**Selecting from crystals that contain silicon by minimum direct gap**

Among 14 crystals that contain silicon, a crystal with a minimum direct gap of 3.16 eV, within 0.20 eV, is sought. The candidates are calculated individually with PW91 in ABINIT. The crystal structures had been relaxed beforehand with PBE. The table below gives the known mean atomic mass for every candidate.

| candidate | structure | mean atomic mass (u) |
|---|---|---|
| SiC | P3m1 | 20 |
| SiC | zinc blende | 20 |
| Si4Ge | Imma | 37 |
| SiC | wurtzite | 20 |
| SiO2 | Cc | 20 |
| SiC | P6_3mc | 20 |
| Si7SnC8 | P3m1 | 26 |
| TiSiO4 | Pmma | 23 |
| SnSiO4 | P-42_1m | 35 |
| Si7PbC8 | P3m1 | 31 |
| TiSiO4 | P-42_1m | 23 |
| SiO2 | P3_221 | 20 |
| Hf3Si3N8 | R3 | 52 |
| SiCO4 | C2 | 17 |

The selection is guided by a trend seen in earlier results for crystals that contain silicon: those with a higher mean atomic mass tend to have a smaller minimum direct gap.

The search starts with Si4Ge, and the result is 0.51 eV. The result is too low, so a crystal with a lower mean atomic mass is taken next: TiSiO4 (Pmma), with a mean atomic mass of 23 u. It gives 3.35 eV. This crystal therefore meets the requirement, and the search concludes after two runs.